## Finding a crystal with a given Young's modulus among crystals with the half-Heusler structure that contain silicon

The search ran over 12 crystals with the half-Heusler structure that contain silicon, looking for a Young's modulus of 115 GPa within 8 GPa. Candidates were calculated one after another with PBEsol in VASP.

Earlier calculations had already given us the formation energy of all the candidates. They are listed here.

\begin{tabular}{lr}
\hline
candidate & formation energy (eV/atom) \\
\hline
VCoSi & -0.612 \\
NbCoSi & -0.703 \\
TiPtSi & -0.989 \\
ZrPdSi & -0.825 \\
VRuSi & -0.252 \\
VPtSi & -0.473 \\
CoRuSi & -0.060 \\
NbPtSi & -0.425 \\
CoSiGe & -0.353 \\
HfPtSi & -1.055 \\
ZrPtSi & -1.068 \\
NiCuSi & -0.137 \\
\hline
\end{tabular}

Earlier results for crystals with the half-Heusler structure that contain silicon showed that those with a higher formation energy mostly had a lower Young's modulus. We used that to guide the choice.

We picked VPtSi to start with, and it came out at 141 GPa. With the result above the target, we chose CoSiGe, which had a higher formation energy at -0.353 eV/atom, and got 141 GPa. The value was too high. Next came VRuSi, a crystal with a higher formation energy (-0.252 eV/atom), and it gave 111 GPa. That matched the target of 115 GPa, and the search ended after three runs.